# The strain along [1-100] under uniaxial stress at which K2Sn2SbAs (P3m1) reaches a target volume per atom

For K2Sn2SbAs (P3m1), we search for the strain along [1-100] under uniaxial stress at which the volume per atom equals 35.484 Å³ within 0.030 Å³. All runs use PBE in VASP 6.6.1. Only -2, -1, 0, +1 and +2 % are available as settings for the runs.

The search begins at +2 %, which gives 35.646 Å³.

The current result is too high. We use the fact that stretching a crystal usually gives it more volume and choose 0 % as the next setting. This run gives 35.330 Å³.

A straight line through the last two runs reaches the target at about +1.0 %. The nearest available setting, +1 %, gives 35.486 Å³.

That is close enough to the target 35.484 Å³, and the search ends. It takes three runs in total.